For In8TeSe4S3 (P3m1), we search for the strain along [1-100] under uniaxial stress that gives a volume per atom of 29.02 Å³, within 0.02 Å³. Each run uses SevenNet-0+D3(BJ) in SevenNet. Only -2, -1, 0, +1 and +2 % are available as settings for the runs.

Our first run uses -2 % and returns 28.71 Å³.

With the value too low, we turn to 0 %, because stretching a crystal usually gives it more volume. This run gives 28.92 Å³.

A straight line through the last two runs reaches the target at about +1.0 %. The nearest available setting is +1 %, which gives 29.02 Å³.

The result falls within the tolerance, and we stop after three runs.

All runs from this page appear in the following table in the order in which they were made.

| strain (%) | volume per atom (Å³) |
|---|---|
| -2 | 28.71 |
| 0 | 28.92 |
| 1 | 29.02 |